At what biaxial strain in its plane does the minimum direct gap of Sn2SeS (single layer) reach 1.084 eV, to within 0.006 eV? In this example we answer that question with PBEsol calculations in GPAW. Only the following settings are available for the runs: 0, +0.75, +1.5 and +2.25 %.

At 0 %, the first run comes out at 0.954 eV. Our first run sat at one end of the range of settings, and the value it gave was too low. The only way forward is towards the other end, so we try +1.5 % next and obtain 1.036 eV. Using a linear estimate based on the last two runs, the target should lie at about +2.38 %. We try +2.25 %, the nearest available setting, which gives 1.083 eV. This lies within the tolerance, so the search is finished after three runs.